For W (Pm-3n), we search for the thickness of a film with (111) faces that brings the density of states near the Fermi level to 1.5 states/eV per atom, allowing a deviation of 0.1 states/eV per atom. All runs use PBE in CP2K. The crystal structures used here had been relaxed beforehand with PBEsol. Only the following settings are available for runs: 4, 5.5, 6.9 and 8.4 Å.

We begin at 8.4 Å and obtain 0.9 states/eV per atom.

An initial calculation at the limit of the range gave a value below the target. Only settings in one direction are therefore left, and 6.9 Å follows with 1.0 states/eV per atom.

Not far enough yet. The next setting along the same direction is 5.5 Å, and it gives 1.1 states/eV per atom.

Still short of the target, we go on in the same direction to 4 Å, which yields 1.5 states/eV per atom.

That is within the tolerance, and the search is complete.

The following table gathers each run mentioned above, arranged in the order in which it was made.

```
thickness (Å)  DOS within 0.2 eV of the Fermi level (states/eV per atom)
8.4                                                                  0.9
6.9                                                                  1.0
5.5                                                                  1.1
4                                                                    1.5
```